# A crystal with a chosen formation energy among crystals that contain titanium

You wanted to know which of the 13 crystals that contain titanium has a formation energy of -0.85 eV/atom, within 0.10 eV/atom. Since the formation energy has to be calculated for one candidate at a time, I ran them one after another with PBE in VASP. Earlier calculations give the mean nearest-neighbour distance for every candidate, and I have collected these in the following table.

```
candidate    structure  mean nearest-neighbour distance (Å)
TiCoSn        P6_3/mmc                                 2.63
Ba3HfTi2O9       P-3m1                                 2.18
HfTiWMoO8         Pmmm                                 2.02
LaTiTaO6          P312                                 2.03
HfTiS4            Cmmm                                 2.45
BaSrZrTiO6        Pmmm                                 2.18
TiNi4W            C2/m                                 2.56
ZrTi2Pb3O9        Cmm2                                 2.02
TiAl2W          P4/mmm                                 2.76
Hf3Ti2Ta3         Pmma                                 2.83
TiNi3       Cu3Au type                                 2.55
TiAgRuW           P4mm                                 2.69
Hf2Ti2CN3           Cm                                 2.19
```

Among crystals that contain titanium, a larger mean nearest-neighbour distance has mostly gone with a higher formation energy in earlier results, which helped decide which candidate to try.

The first candidate was Hf3Ti2Ta3, with a formation energy of 0.13 eV/atom.

To bring the value down, the next candidate needed a smaller mean nearest-neighbour distance, so I took TiCoSn (2.63 Å), which gave -0.31 eV/atom.

On a straight line through the previous two points the target falls at a mean nearest-neighbour distance of about 2.38 Å. Taking the nearest candidate left, HfTiS4 (2.45 Å), gave -1.29 eV/atom.

From a straight line through the last two results I estimated a mean nearest-neighbour distance of about 2.53 Å, and TiNi3, at 2.55 Å, was the closest one still untried. Its result was -0.47 eV/atom.

After four runs, the search has come up empty. Going by the results so far and the rule we used to pick candidates, the crystal we want should have a mean nearest-neighbour distance between 2.45 Å and 2.55 Å, but none of the untried candidates falls in that range. The closest we got was TiNi3's, at -0.47 eV/atom.